**Matching a target work function across films with (10-10) faces that contain silicon**

The goal is a work function of 4.31 eV, within 0.03 eV, among 13 films with (10-10) faces that contain silicon. We calculate candidates one by one with PBEsol in VASP. We start from the mean nearest-neighbour distance of each candidate, which earlier calculations provide. These values appear in the table below.

```
candidate,crystal structure,film,mean nearest-neighbour distance (Å)
Si2C(10-10),P-3m1,5.5 Å,1.8491
Co2NiSi6(10-10),P-3m1,6.5 Å,2.2689
NbReSi(10-10),P-62m,5.9 Å,2.5112
Ni2RuSi6(10-10),P-3m1,6.7 Å,2.3036
Pd2Si(10-10),P-62m,11.2 Å,2.4106
TiCoSi(10-10),P-62m,15.5 Å,2.3848
Rh7Si2Pb5(10-10),–,"11 Å, Si at the surface",2.5389
Cd3Au3Si2Sn4(10-10),–,"12 Å, Si at the surface",2.7173
NiRuSi(10-10),P-62m,5.8 Å,2.3876
HfReSi(10-10),P-62m,12.0 Å,2.5488
MgAgPtSi(10-10),–,"7 Å, Ag at the surface",2.5157
Al7Pt6Si2(10-10),–,"11 Å, Si at the surface",2.4587
MgInPtSi(10-10),–,"7 Å, In at the surface",2.5561
```

For films with (10-10) faces that contain silicon, earlier results link a larger mean nearest-neighbour distance to a smaller work function in most cases, and we pick candidates accordingly.

We start with MgAgPtSi(10-10), which gives 4.49 eV.

This is too high, so we move to a crystal with a larger mean nearest-neighbour distance: MgInPtSi(10-10), with 2.5561 Å. It gives 4.33 eV.

The search therefore ends with this crystal as the one we are looking for.